We want to find the pressure at which WSe2 (P6_3/mmc) has a mean nearest-neighbour distance of 2.503 Å, allowing 0.001 Å either way. Each run is a calculation with PET-OMAD-S+D3(BJ) in UPET. Runs are available at 0, 1.5, 3 and 6 GPa and at no other settings.

The first run, at 0 GPa, gives 2.511 Å. The result is too high, and pressure usually brings the atoms closer together. Following that, we choose 3 GPa for the next run and obtain 2.500 Å. A linear estimate from the last two runs points to about 2.2 GPa. The nearest setting available is 1.5 GPa, and there the result is 2.505 Å. The search ends without a match. The settings 1.5 GPa and 3 GPa sit next to each other, and the target of 2.503 Å falls between their results, yet both miss the tolerance. Of the two, 1.5 GPa comes closest with 2.505 Å. If we draw a straight line between the two results, it meets the target at roughly 2.1 GPa.